# Electron affinity of ZnSe (wurtzite) as a function of thickness of a film with (10-10) faces

For ZnSe (wurtzite), the aim is an electron affinity of 3.535 eV within 0.030 eV, reached by varying the thickness of a film with (10-10) faces. The runs use r2SCAN in GPAW 26.7.0. Runs can be carried out at 3.5, 6.9, 10.4 and 13.8 Å, and at no other setting.

The first run, at 3.5 Å, gives 3.127 eV. The value from the first run, made at the end of the available range, is too low. The search accordingly moves to the settings that remain on one side, beginning with 10.4 Å, which gives 3.658 eV. As 3.5 Å and 10.4 Å give results on either side of the target, the next setting is 6.9 Å. It yields 3.540 eV. This value lies within the tolerance of the target, so the search stops here.